Thickness of a film with (10-10) faces as a control on the band gap of CdO (wurtzite)

The study seeks the thickness of a film with (10-10) faces at which CdO (wurtzite) has a band gap of 0.368 eV, within 0.020 eV. We run PBEsol in the unnamed plane-wave code to find it. Runs are available at 6.3, 9.4, 12.6 and 15.7 Å and at no other setting.

At 15.7 Å, the first calculation yields 0.166 eV. With the first run at an end setting already too low, the search continues in the one direction left open. It tries 9.4 Å and obtains 0.364 eV. That meets the target of 0.368 eV within the tolerance, and the search stops after two runs.